The task is to find, among 9 crystals of space group Pm, a crystal whose minimum direct gap is 0.95 eV to within 0.08 eV. Each candidate is calculated separately using GPAW with HSE06@PBE. I did not relax the structures in this step. They come from an earlier relaxation with PBE. The mean atomic mass of each candidate is already known and is listed below.

| candidate | mean atomic mass (u) |
|---|---|
| SiGePbN4 | 52.0 |
| Ga3InN4 | 47.5 |
| MgZn2CdS4 | 49.5 |
| Ga3BSb4N8 | 51.2 |
| Bi2Sb2Te5Se | 137.8 |
| BeCd2HgSe4 | 93.8 |
| Al4Te2SeS | 59.3 |
| Ga2In4AsP5 | 69.0 |
| ZrSi2GeO8 | 29.0 |

To choose the next candidate, I relied on earlier results for crystals of space group Pm: in these, a higher mean atomic mass mostly comes with a smaller minimum direct gap.

The first candidate is MgZn2CdS4, with a minimum direct gap of 2.93 eV. Since the result is too high, I moved to Bi2Sb2Te5Se, whose mean atomic mass is higher at 137.8 u. The result is 0.84 eV. The value is too low. So the next pick is Ga2In4AsP5, whose mean atomic mass is lower, at 69.0 u. It gives 1.00 eV. This is the crystal I was looking for, so the search ends after three runs.